The biaxial strain in its plane at which the band gap of TiSn2S6 (single layer) reaches 0.54 eV, within 0.01 eV, was sought by calculations at the PBEsol level with VASP. Calculations can be performed only at the following settings: -1.5, -0.75, 0, +0.75 and +1.5 %.

At 0 %, a value of 0.52 eV was obtained in the first run. With the value below the target and only one run available, a second point was required. At -1.5 %, 0.48 eV was obtained. Drawing a straight line through the last two points yields about +0.75 % for the target. The next run was therefore performed at +0.75 %, giving 0.54 eV. This lies within the tolerance, and the search is ended.